Determination of the shear strain between [001] and [110] that yields a target band gap in AlP (zinc blende)

For AlP (zinc blende), the shear strain between [001] and [110] is sought that yields a band gap of 1.42 eV, with a tolerance of 0.01 eV. Answers are obtained from PBEsol calculations carried out with FLEUR. The available runs are restricted to settings of 0, +0.75, +1.5 and +2.25 %.

We begin at 0 %, which gives 1.46 eV.

A result that is too high at the outermost setting leaves only one direction open. The subsequent run therefore used +1.5 %, for which the value was 1.39 eV.

From a linear estimate through the last two points, the target is expected near +0.86 %. We therefore run at +0.75 %, the closest available setting, and obtain 1.43 eV.

This falls within the tolerance, and the search is accordingly concluded.